Tuning the density of ZnTe (wurtzite) by biaxial strain in the (0001) plane

The aim was to find the biaxial strain in the (0001) plane at which the density of ZnTe (wurtzite) reached 5.374 g/cm³, within 0.020 g/cm³. This was done with PET-MAD-S 1.6 calculations in UPET 0.3.1. Runs were possible at -1.5, 0, +1.5 and +3 % and at no intermediate or further settings.

The search began at 0 %, which gave 5.618 g/cm³.

At this stage the result was too high. It is known that stretching a crystal usually lowers its density, so the search moved to +3 %. There the value was 5.374 g/cm³. This met the target within the tolerance, which concluded the search.